Among 14 crystals of space group C222, we are looking for one with a density of states near the Fermi level of 0.344 states/eV per atom, within 0.010 states/eV per atom. We compute the density of states near the Fermi level for one crystal after another, using r2SCAN in VASP 6.6.1. These calculations use structures that were relaxed with a different method, PBEsol.

We don't have to calculate the mean atomic mass. It is already known for all candidates:

```
candidate   mean atomic mass (u)
CdNiGe8                    75.21
AuPdBi8                   197.52
CdNiBi8                   184.29
CdNiSn8                   112.08
Ti2WSi6                    49.79
AuPdSn8                   125.31
Ti2NbO6                    31.63
AgAuSn8                   125.45
Ta2WSi6                    79.36
AuSn8Sb                   126.84
Ta3Si2Ge4                  98.84
In8AuPd                   122.20
Ga4CdNiBi4                128.59
TiTa2Si6                   64.25
```

To choose the next candidate, we lean on earlier results for crystals of space group C222, which show that those with a higher mean atomic mass mostly have a higher density of states near the Fermi level.

We start with In8AuPd, and its density of states near the Fermi level comes out as 0.419 states/eV per atom.

Too high. Ta2WSi6, whose mean atomic mass is 79.36 u, is lower in mean atomic mass and gives 0.263 states/eV per atom.

If we draw a straight line through the last two points, the target sits near a mean atomic mass of 101.60 u. The nearest remaining candidate is Ta3Si2Ge4, at 98.84 u, which gives 0.353 states/eV per atom.

That settles it: this is the crystal we were looking for, found after three runs.